### Which pressure gives HfSn2Pb3O9 (P4/mmm) the minimum direct gap we want

Using PBE in Quantum ESPRESSO 7.5, we look for the pressure at which HfSn2Pb3O9 (P4/mmm) reaches a minimum direct gap of 2.346 eV, allowing 0.030 eV either way. Runs can only be done at the following settings: 0, 2.5, 5 and 10 GPa.

The first run, at 10 GPa, gives 2.766 eV. With the first run at one end of the range and its value too high, the remaining choices all lie on one side. Running 5 GPa gives 2.519 eV.

A linear estimate based on the last two runs lands at about 1.5 GPa. The run at the nearest setting, 2.5 GPa, gives 2.361 eV. This falls inside the tolerance, so the search is finished.